# Searching crystals of space group Pm-3m for a target mean nearest-neighbour distance

Among 12 crystals of space group Pm-3m, we want the one whose mean nearest-neighbour distance lies within 0.0400 Å of 2.0567 Å. We calculate the mean nearest-neighbour distance for one candidate at a time with PET-OMat-S, using UPET. The mean atomic mass is already known for every candidate and is listed below.

```
candidate	mean atomic mass (u)
Ru4C	83.3
Hf3SiN4	77.4
CeB6	29.3
Sc3AlGe	46.9
Ho3YN4	80.0
Ti8Mn4BeOs3	73.9
Ca3SbAs	63.4
Cd4TeSe3	101.8
Cr3CuN	46.7
Mg3CdO4	31.2
Nb15In	94.3
InCo3C	60.7
```

For crystals of space group Pm-3m, previous results indicate that the mean nearest-neighbour distance mostly rises with the mean atomic mass: a higher mean atomic mass tends to mean a larger mean nearest-neighbour distance. The choice of candidate follows this trend. We start with CeB6. It gives 1.8353 Å. The result falls short, so we pick Cr3CuN, with a higher mean atomic mass of 46.7 u. Its result is 2.0476 Å. This crystal meets the target of 2.0567 Å within the tolerance, so it is the one we were looking for, found after two runs.